**A beginner's guide to choosing among crystals of space group P2_1 by band gap**

Using PBEsol in ABINIT, we calculate the band gap of one candidate at a time, looking among 12 crystals of space group P2_1 for one that gives 1.175 eV within 0.100 eV.

Earlier calculations give the formation energy for every candidate, as shown in the following table.

```json
[
  {"candidate": "AlInAsN3", "formation energy (eV/atom)": -0.24},
  {"candidate": "CoRuSi2", "formation energy (eV/atom)": -0.66},
  {"candidate": "VMnSi2", "formation energy (eV/atom)": -0.51},
  {"candidate": "YTaO4", "formation energy (eV/atom)": -3.30},
  {"candidate": "ScAlInN3", "formation energy (eV/atom)": -1.09},
  {"candidate": "AlGaInN3", "formation energy (eV/atom)": -0.71},
  {"candidate": "LiAgSe", "formation energy (eV/atom)": -0.62},
  {"candidate": "YAlGaN3", "formation energy (eV/atom)": -1.23},
  {"candidate": "YNbO4", "formation energy (eV/atom)": -3.18},
  {"candidate": "ZrTiO4", "formation energy (eV/atom)": -3.30},
  {"candidate": "YAlInN3", "formation energy (eV/atom)": -1.04},
  {"candidate": "HfTiO4", "formation energy (eV/atom)": -3.35}
]
```

A useful pattern from earlier results: among crystals of space group P2_1, a higher formation energy mostly comes with a smaller band gap. We will use this as a guide.

First up is ZrTiO4, for which we obtain 2.594 eV.

We are above the target, so we go to ScAlInN3, whose formation energy of −1.09 eV/atom is higher. This gives 2.449 eV.

To bring the value down toward the target, we try AlInAsN3, with a higher formation energy of −0.24 eV/atom. The result is 1.239 eV.

This lies within the tolerance, so the search ends with this crystal.